At which biaxial strain in the (0001) plane does the minimum direct gap of ZnTe (wurtzite) reach 1.133 eV, within 0.006 eV? Calculations with WC in FLEUR are used to find out. Structure relaxation was done separately, with r2SCAN, ahead of the calculations reported here. For this, the options are -1.2, 0, +1.2 and +2.4 %, with nothing outside that list.

First up is 0 %, giving 1.123 eV. The result falls short of the target. To see which way to go, a second run at +2.4 % follows, giving 0.955 eV. That step went the wrong way. At -1.2 %, on the other side, the result is 1.137 eV. Close enough to 1.133 eV, so no further runs are needed. By interpolation, the setting for exactly 1.133 eV would be about -0.86 %.